# Which of the crystals of space group R3m that contain carbon has the density we want?

Calculations with PET-OMAD-S in UPET 0.3.1 are made one candidate at a time, to find which of 8 crystals of space group R3m that contain carbon has a density of 6.938 g/cm³, within 0.200 g/cm³.

Known values of mean atomic mass for all candidates are collected below.

```
candidate    mean atomic mass (u)
Si6Ge3PbC4                   45.8
TaVMoC2                      70.4
TaGaGeC                      83.8
HfVMoC2                      69.9
ZrHfAl4C5                    39.8
NbSiC2                       36.3
Zr2Ta3Si2C3                  81.8
Si5C2                        23.5
```

For crystals of space group R3m that contain carbon, earlier calculations suggest that the density is mostly higher when the mean atomic mass is higher. The choice of candidates follows that trend.

First up is NbSiC2, with a result of 4.949 g/cm³. To bring the value up, a crystal with a higher mean atomic mass is chosen: Si6Ge3PbC4, at 45.8 u. It gives 5.168 g/cm³. Since the value is below the target, TaVMoC2 follows, its mean atomic mass of 70.4 u being higher. It returns 10.391 g/cm³. Too high, then. Next is HfVMoC2, whose mean atomic mass of 69.9 u is lower, and it yields 9.853 g/cm³. In the end, no crystal turned up. Between 45.8 u and 69.9 u is where the mean atomic mass of the sought crystal ought to fall, according to both the rule behind the search and the values obtained so far, but every candidate not yet tried lies outside that band. The best near miss was Si6Ge3PbC4, at 5.168 g/cm³.